### Search among crystals of space group R3 for a given lattice parameter a

Which of 11 crystals of space group R3 has a lattice parameter a of 5.5168 Å, within 0.0900 Å? Runs with PW91 in SIESTA test one candidate at a time. The table gives the known mean atomic mass of each candidate.

| candidate | mean atomic mass (u) |
|---|---|
| TiAlBi2O6 | 58.9 |
| NaLiNb2O6 | 31.2 |
| Al4Ni3Pt | 59.9 |
| Li2TiWO6 | 34.2 |
| Nb3AlPtMo3 | 98.6 |
| Nb3AlPtW3 | 131.5 |
| Li2TaNbO6 | 38.4 |
| Na2TaNbO6 | 41.6 |
| Ta3Nb3AlPt | 130.5 |
| SrCa2Ga3Ge3H3 | 49.8 |
| AlGa3O6 | 33.2 |

Earlier results for crystals of space group R3 show a trend. Those with a higher mean atomic mass mostly have a larger lattice parameter a. This guides the choice of candidates.

The search starts with SrCa2Ga3Ge3H3. Result: 7.2663 Å.

The result is too high. Next is a crystal with a lower mean atomic mass: NaLiNb2O6, with 31.2 u. It gives 5.4007 Å.

A linear estimate places the target near a mean atomic mass of 32.4 u. The next candidate is AlGa3O6 (33.2 u), the closest of those remaining, with a result of 5.0132 Å.

This step went away from the target, although the rule of thumb said otherwise. So the mean atomic mass does not explain everything. AlGa3O6 is set aside, and the search continues. Since that is too low, Na2TaNbO6, with a higher mean atomic mass of 41.6 u, is next. Result: 5.5537 Å.

The result is within the tolerance. This crystal is the answer. The search took four runs.